At what strain along [100] under uniaxial stress is the density of MnFe3 (C2/m) 9.49 g/cm³, to within 0.01 g/cm³? We find out with LDA calculations in VASP. Runs are possible only at -0.75, 0, +0.75 and +1.5 %.

At +1.5 %, the first result is 9.40 g/cm³. The current result is too low. It is known that stretching a crystal usually lowers its density. This points to 0 %, which gives 9.49 g/cm³. The result is close enough to the target of 9.49 g/cm³. The search stops here.